## Locating the biaxial strain in the (0001) plane that gives SiSnC2 (P3m1) a chosen strain normal to the plane

This brief seeks the biaxial strain in the (0001) plane that brings the strain normal to the plane of SiSnC2 (P3m1) to -0.3 % within 0.1 %, using PET-OMat-S in UPET 0.3.1. The choice of setting is confined to -1.6, -0.8, +0.8 and +1.6 %.

The search starts at +1.6 %, which gives -0.5 %. +0.8 % is chosen next because the value is too low and a crystal that is stretched in a plane usually gets thinner across it. It gives -0.2 %. This is within the tolerance, so the search ends.